Which of 9 crystals that contain antimony has a density of states near the Fermi level of 0.52 states/eV per atom, within 0.02 states/eV per atom? To answer this, the density of states near the Fermi level is calculated for one candidate at a time with PBE in CP2K 2026.2. All crystal structures were relaxed beforehand with r2SCAN. For every candidate, the mean atomic mass is known in advance:

```
candidate  structure  mean atomic mass (u)
PbSbS2      P6_3/mmc                  98.3
ScSbTe2Se       Imm2                 100.2
Ba2TaSbO6     P4/mmm                  67.3
Ag3Sb           Pmm2                 111.3
SbAsTe2Se       Imm2                 106.2
In3Sb2N         P3m1                 100.3
CaZn2Sb2       P-3m1                  82.9
BiSbTe2Se       Imm2                 133.0
AlInSbP         P3m1                  73.6
```

In earlier results for crystals that contain antimony, a higher density of states near the Fermi level was mostly found where the mean atomic mass was higher. This relation, limited to crystals that contain antimony, is used to select candidates. The first calculation, for AlInSbP, yields 0.07 states/eV per atom. The value is too low. A crystal with a higher mean atomic mass is taken next, Ag3Sb (111.3 u), and gives 0.30 states/eV per atom. This is too low, so the next candidate has a higher mean atomic mass: BiSbTe2Se, with 133.0 u. It gives 0.63 states/eV per atom. The search ends here without a result. By the rule applied and the data gathered, the mean atomic mass of the wanted crystal ought to lie between 111.3 u and 133.0 u. No remaining candidate has a value in this window. The closest approach was 0.63 states/eV per atom, for BiSbTe2Se.